Calculations with PBEsol in the unnamed code were performed for one candidate at a time, in order to identify among 14 crystals that contain zinc one whose Young's modulus is 56.0 GPa, within 9.0 GPa.

The candidates are listed below together with their formation energy, as determined in earlier calculations.

<table>
<tr><th>candidate</th><th>structure</th><th>formation energy (eV/atom)</th></tr>
<tr><td>ZnCr2O4</td><td>I4_1/amd</td><td>-1.8949</td></tr>
<tr><td>Mg3Zn2CdTe6</td><td>P31m</td><td>-0.5954</td></tr>
<tr><td>Sc2ZnGa</td><td>P4/mmm</td><td>-0.5395</td></tr>
<tr><td>Mg2Zn2CdTe5</td><td>Imm2</td><td>-0.5527</td></tr>
<tr><td>BaZn3Ga</td><td>I4mm</td><td>-0.2551</td></tr>
<tr><td>ZnAl2O4</td><td>spinel</td><td>-2.6965</td></tr>
<tr><td>Sc2Zn2GaInO8</td><td>Cm</td><td>-2.2296</td></tr>
<tr><td>HfZn2Ga</td><td>P4/mmm</td><td>-0.3757</td></tr>
<tr><td>MgZnBi4O12</td><td>Pm</td><td>-1.0327</td></tr>
<tr><td>MgZn2CdTe4</td><td>Pm</td><td>-0.4774</td></tr>
<tr><td>ZnAg2GeSe2S2</td><td>Fmm2</td><td>-0.3120</td></tr>
<tr><td>Mg3ZnSi2O8</td><td>R-3m</td><td>-2.6281</td></tr>
<tr><td>Cu2ZnSnS4</td><td>I-42m</td><td>-0.4945</td></tr>
<tr><td>Zn3Ga3Sb2AsS3</td><td>Cm</td><td>-0.4130</td></tr>
</table>

Earlier results for crystals that contain zinc show that those with a higher formation energy mostly have a lower Young's modulus. This relation was used to guide the choice of candidates.

1. For ZnAl2O4, the first candidate, the calculation gave 265.7 GPa.
2. This result is too high, so a candidate with a higher formation energy was taken next: ZnAg2GeSe2S2, with a formation energy of -0.3120 eV/atom. It gave 52.6 GPa.

This crystal was therefore identified as the one sought, after two runs.